# Selecting among films with (11-20) faces by surface energy

This part of the data set looks for a crystal among 9 films with (11-20) faces whose surface energy is 1.208 J/m², to within 0.050 J/m². Candidates are calculated one after the other with SevenNet-0+D3(BJ) in SevenNet. The table below shows the mean nearest-neighbour distance of every candidate, as known from earlier calculations.

| candidate | crystal structure | film | mean nearest-neighbour distance (Å) |
|---|---|---|---|
| Mg2ZnCdS4(11-20) | P3m1 | 10.1 Å | 2.384 |
| MgHgTe2(11-20) | R3m | 9.2 Å | 2.755 |
| MgZnO2(11-20) | P3m1 | 6.5 Å | 1.923 |
| ScAl3N4(11-20) | P3m1 | 8.0 Å | 1.873 |
| LiTaO3(11-20) | R3c | 7.7 Å | 1.907 |
| La3YO6(11-20) | P3m1 | 7.7 Å | 2.269 |
| MgSnN2(11-20) | P3m1 | 5.2 Å | 2.016 |
| BaCaS2(11-20) | R-3m | 6.3 Å | 2.874 |
| LiAlO2(11-20) | R-3m | 5.6 Å | 1.857 |

Earlier results for films with (11-20) faces show that those with a larger mean nearest-neighbour distance mostly have a lower surface energy, and this guided the choice of candidates.

The search begins with LiTaO3(11-20), and the calculation gives 1.563 J/m². Being above the target, this calls for a larger mean nearest-neighbour distance. The next candidate is therefore MgSnN2(11-20), whose mean nearest-neighbour distance of 2.016 Å leads to 1.532 J/m². That result is too high, so the next candidate is a crystal with a larger mean nearest-neighbour distance: La3YO6(11-20), whose mean nearest-neighbour distance is 2.269 Å. It gives 1.216 J/m². That result matches the target of 1.208 J/m², so this crystal is the one that was sought.